Adjustment of strain along [001] under uniaxial stress to set the volume per atom of AlGa3P4 (Pmm2)

Problem: find the strain along [001] under uniaxial stress at which the volume per atom of AlGa3P4 (Pmm2) reaches 20.77 Å³ within 0.01 Å³. The volume per atom is calculated with PBE in VASP 6.6.1. Calculations are available only at the following settings: -3, -2, -1 and 0 %.

Starting at 0 %, the result is 20.86 Å³. Present result: too high. Relevant relation: stretching a crystal usually gives it more volume. Next setting: -2 %. Result at -2 %: 20.69 Å³. From the last two runs a linear estimate gives about -1.1 %, so the next run is at -1 %, the nearest setting to it. It returns 20.77 Å³. The tolerance is met, and no further runs are needed. The search took three runs.